### Search among crystals of four elements for a given maximum zone-centre phonon frequency without LO shift

The question is which of 13 crystals of four elements has a maximum zone-centre phonon frequency without LO shift of 499.03 cm⁻¹, within 20.00 cm⁻¹. The maximum zone-centre phonon frequency without LO shift is calculated for one candidate at a time with PBEsol in VASP.

Earlier calculations give the mean nearest-neighbour distance of each candidate, as listed below.

\begin{tabular}{lrr}
\hline
candidate & structure & mean nearest-neighbour distance (Å) \\
\hline
ZnBeTeSe & Pmm2 & 2.37 \\
ZrHf2C2N & P3m1 & 2.28 \\
HfZnGa2N4 & I-42m & 1.98 \\
LiSnBO4 & I-4 & 1.62 \\
Sr2HfGeO6 & Fm-3m & 2.09 \\
AlB4As2P3 & R3m & 2.03 \\
Be2SiSnP4 & I-4 & 2.21 \\
CaCeSbO & P4/nmm & 2.72 \\
AlGa4InP6 & R3 & 2.37 \\
GaIn3As3P & Pmm2 & 2.52 \\
CuAuBiSb & P3m1 & 2.69 \\
LiGaCdPt & F-43m & 2.72 \\
LiAlC2O6 & R-3 & 1.44 \\
\hline
\end{tabular}

Among crystals of four elements, a larger mean nearest-neighbour distance has mostly gone with a lower maximum zone-centre phonon frequency without LO shift in earlier results. The choice of candidates follows this trend.

1. The search opens with Be2SiSnP4, which gives 620.05 cm⁻¹.
2. Too high. Next comes ZnBeTeSe, whose mean nearest-neighbour distance is larger, at 2.37 Å, and its result is 488.62 cm⁻¹.

Its value matches the target of 499.03 cm⁻¹ within the tolerance, so the search ends here.